## Search among crystals of space group R-3m for a set lattice thermal conductivity at 300 K

Using UPET 0.3.1 with PET-OMAD-S, candidates among 11 crystals of space group R-3m are calculated one by one until one has a lattice thermal conductivity at 300 K of 3.32 W/(m K), within 0.60 W/(m K).

Earlier calculations give the transverse speed of sound of each candidate:

| candidate | transverse speed of sound (km/s) |
|---|---|
| Sc2GaIn2N5 | 3.66 |
| NaInSe2 | 2.11 |
| GaCuO2 | 2.97 |
| NaTlO2 | 2.21 |
| RbTlO2 | 1.90 |
| RbLuS2 | 2.08 |
| Ca2AsBr | 2.37 |
| Mg2GaIn3O8 | 3.16 |
| GaIn3Cd2O8 | 2.39 |
| InTlS2 | 1.89 |
| Sc2AlInN4 | 4.58 |

Guide for the choice: in earlier results for crystals of space group R-3m, transverse speed of sound and lattice thermal conductivity at 300 K mostly rise together.

The first calculation, for GaCuO2, gives 16.09 W/(m K). To bring the value down, InTlS2 is chosen (transverse speed of sound 1.89 km/s, lower). Result: 1.32 W/(m K). On a linear estimate, the required transverse speed of sound is about 2.04 km/s. The nearest remaining crystal, RbLuS2 with 2.08 km/s, gives 2.91 W/(m K). This crystal fits the target, and the search ends after three runs.